### Finding a wanted defect formation energy among boron vacancies

Target: a defect formation energy of 2.893 eV, within 0.100 eV, among 14 boron vacancies. Candidates are computed in turn with PET-OMAD-S in UPET 0.3.1.

The table lists the outward shift of the neighbours of each candidate, as known from earlier calculations.

| candidate | crystal structure | defect | mean outward shift of neighbours (Å) |
|---|---|---|---|
| YSc3B8 | P6/mmm | B vacancy (site 2 of 2), cell of 23 atoms | 0.2 |
| AlBSb2 | R3m | B vacancy, cell of 27 atoms | -0.2 |
| GaB2As2N | P3m1 | B vacancy (next to 1 N), cell of 53 atoms | 0.2 |
| CaRh2B2 | Fddd | B vacancy, cell of 29 atoms | 0.0 |
| Ta3V3B4 | P2/m | B vacancy (site 1 of 2), cell of 29 atoms | 0.1 |
| WB | Cmcm | B vacancy, cell of 27 atoms | 0.0 |
| Ti4BS2N | P-3m1 | B vacancy, cell of 31 atoms | 0.0 |
| BaIr2B2 | I4/mmm | B vacancy, cell of 24 atoms | 0.0 |
| WMoB | P3m1 | B vacancy, cell of 26 atoms | 0.0 |
| LaB6 | Pm-3m | B vacancy, cell of 27 atoms | 0.0 |
| LaIr3B2 | P6/mmm | B vacancy, cell of 35 atoms | 0.1 |
| OsB2 | Pmmn | B vacancy, cell of 23 atoms | -0.1 |
| NbB2 | P6/mmm | B vacancy, cell of 23 atoms | 0.0 |
| AlRe2B2 | Cmmm | B vacancy, cell of 24 atoms | -0.1 |

Earlier results for boron vacancies show that a larger outward shift of the neighbours mostly goes with a higher defect formation energy, which guides the choice. Starting with the B vacancy in WB, the calculated defect formation energy is -0.195 eV. The result is too low. Next comes the B vacancy in YSc3B8, whose outward shift of the neighbours is larger (0.2 Å). It gives 2.833 eV. With this result the search has found its crystal, after two runs.